Calculations with r2SCAN in GPAW are used to find the pressure at which MgZnSeS (P3m1) has a band gap of 2.655 eV, within 0.020 eV. Runs are available only at the following settings: 0, 1.5, 3 and 6 GPa.

At 0 GPa, the first run yields 2.498 eV. Only settings on one side of the first run remain, since that run sat at the end of the range and fell below the target. Running 1.5 GPa gives 2.597 eV. The last two runs define a straight line that meets the target at about 2.4 GPa. The nearest possible setting, 3 GPa, yields 2.686 eV. Between 1.5 GPa and 3 GPa the result passes the target of 2.655 eV, but both values stay outside the tolerance and no further setting is available. The best result is 2.686 eV, at 3 GPa. A straight line through the two results reaches the target at about 2.5 GPa.